### Matching a set maximum zone-centre phonon frequency without LO shift within a group of crystals that contain sodium

Which of 12 crystals that contain sodium has a maximum zone-centre phonon frequency without LO shift of 325.2 cm⁻¹, within 10.0 cm⁻¹? The maximum zone-centre phonon frequency without LO shift is calculated with PET-MAD-S 1.6 in UPET 0.3.1, one candidate at a time. Earlier calculations give the mean nearest-neighbour distance of each candidate:

```
candidate    structure  mean nearest-neighbour distance (Å)
BaNa4S2Br2      P4/mmm                                 2.83
NaInCl4           R-3m                                 2.64
CsNaGeH6         F-43m                                 1.93
NaAuSe        P6_3/mmc                                 2.79
Na2PbClF6        Fm-3m                                 2.39
NaLaTeSe           R3m                                 3.10
Na2Ga2Te3Se       Fmm2                                 2.75
NaLuSe2           R-3m                                 2.86
NaHfAl4             Pm                                 2.81
Na2LiBi3S6        P2/m                                 2.72
NaSnIBr2        P4/mmm                                 3.15
KNa2SbBr6         P4/m                                 2.92
```

The choice is guided by earlier results for crystals that contain sodium: a larger mean nearest-neighbour distance mostly means a lower maximum zone-centre phonon frequency without LO shift. NaAuSe comes first and yields 161.5 cm⁻¹. Too low, hence NaInCl4, with mean nearest-neighbour distance 2.64 Å, which is smaller. It gives 322.4 cm⁻¹. This crystal is therefore the answer, found after two runs.